The target was a volume per atom of 8.694 Å³ for Al2O3 (R-3c), with a tolerance of 0.010 Å³, and the setting to find was the biaxial strain in the (0001) plane. All runs used PBEsol in VASP 6.6.1. The set of settings open to calculation was -0.5, 0, +0.5 and +1 %, and nothing else.

I started at 0 %, which gave 8.564 Å³. Since stretching a crystal usually gives it more volume and the current value was too low, the next run went to +0.5 %. That run gave 8.628 Å³. A linear estimate from the previous two points gave about +1.02 %. I ran the nearest available setting, +1 %, which gave 8.693 Å³. That matched the target of 8.694 Å³ within the tolerance, so I stopped.